Finding a crystal with a chosen shear modulus among crystals that contain phosphorus

The question is which of 10 crystals that contain phosphorus reaches a shear modulus of 70 GPa, to within 2 GPa. Each candidate is calculated in turn using SevenNet-0 in SevenNet. Values of volume per atom from earlier calculations are collected for all candidates in the following table.

```
candidate            volume per atom (Å³)
Al3AsP2 (Imm2)                       21.7
Sc2Al2GaP5 (Imm2)                    22.9
Ga5InAs5P (P1)                       24.1
MoP (WC type)                        14.6
Ta2Nb2WMoP6 (Amm2)                   15.4
LaLuPCl (R3m)                        24.3
AlGaInP3 (Imm2)                      22.5
Sr2Pd4BiAsP2 (Amm2)                  21.1
Li2TaPO6 (R-3)                        9.1
In8As5P3 (Pm)                        28.2
```

For crystals that contain phosphorus, earlier results show that a larger volume per atom mostly goes with a lower shear modulus, and the choice of candidates followed this trend.

The first calculation, for Sc2Al2GaP5, gives 17 GPa. Too low, so a crystal with a smaller volume per atom is tried: MoP, at 14.6 Å³, which gives 70 GPa. The result matches the target of 70 GPa within the tolerance, so this crystal is the one sought.